### Screening crystals of three elements for a chosen transverse speed of sound

The target is a transverse speed of sound of 3.82 km/s, within 0.10 km/s, among 13 crystals of three elements. Each candidate is calculated separately with MACE-MPA-0 in MACE.

Earlier calculations give the volume per atom of each candidate:

| candidate | volume per atom (Å³) |
|---|---|
| Ga4InSb5 (I-4) | 30.976 |
| Ag3SbO4 (P-43n) | 16.007 |
| TiAl4Mo (P2/c) | 15.391 |
| ZrWSi4 (P2) | 14.851 |
| Ti3GeO8 (C2/m) | 10.440 |
| GaIn2P3 (P3m1) | 24.838 |
| NbReW (Cmmm) | 16.315 |
| TaVN2 (Imm2) | 9.965 |
| Ni3PdSi4 (Pm) | 12.758 |
| Zn2TeSe (R-3m) | 21.479 |
| K2PtH6 (Fm-3m) | 14.993 |
| Cs5AuSb2 (R-3m) | 46.304 |
| LiCo6B4 (P-6m2) | 8.826 |

Among crystals of three elements, a larger volume per atom mostly goes with lower values of transverse speed of sound, according to earlier results. The search uses this. For Cs5AuSb2, the first candidate, the transverse speed of sound is 1.09 km/s. That is too low, so a crystal with a smaller volume per atom comes next: Zn2TeSe, with 21.479 Å³. It gives 2.07 km/s. The value is too low, so LiCo6B4 is tried next for its smaller volume per atom of 8.826 Å³. It gives 3.81 km/s. The search therefore ends here with the crystal sought.